Pressure as a control on the mean nearest-neighbour distance of SiC (wurtzite)

For SiC (wurtzite), the question is which pressure yields a mean nearest-neighbour distance of 1.8831 Å within 0.0008 Å. Calculations with PBEsol, carried out in Quantum ESPRESSO, provide the answer. Calculations are available only at the following settings: 0, 2, 4 and 6 GPa.

Starting at 4 GPa, the result is 1.8722 Å.

The current value is too low, and the physics offers a clear guide here: pressure usually brings the atoms closer together. Following this, the search turns to 2 GPa, where the value is 1.8775 Å.

The last two runs, joined by a straight line, point to roughly -0.1 GPa. At 0 GPa, the closest setting available, the value is 1.8830 Å.

The value falls within the tolerance, and the search stops here, having used three runs.

For reference, all of these runs are collected in the following table in the order they were made.

| pressure (GPa) | mean nearest-neighbour distance (Å) |
|---|---|
| 4 | 1.8722 |
| 2 | 1.8775 |
| 0 | 1.8830 |